We want the number of layers at which SnO (P4/nmm) has a band gap of 0.387 eV. A tolerance of 0.100 eV is allowed. The runs use r2SCAN+rVV10 in VASP. Before these calculations, the structures had been relaxed with rev-vdW-DF2. The available settings are 1, 2, 3 and 5 layers. No other values can be run.

We start at 1 layer. The result is 3.350 eV. The first run used the setting at one end of the range, and its value came out too high. Only settings on one side remain, so 3 layers is next. It gives 0.780 eV. The value moved the right way. It is still short of the target. At 5 layers, further on, it is 0.434 eV. That is close enough to 0.387 eV. We stop here.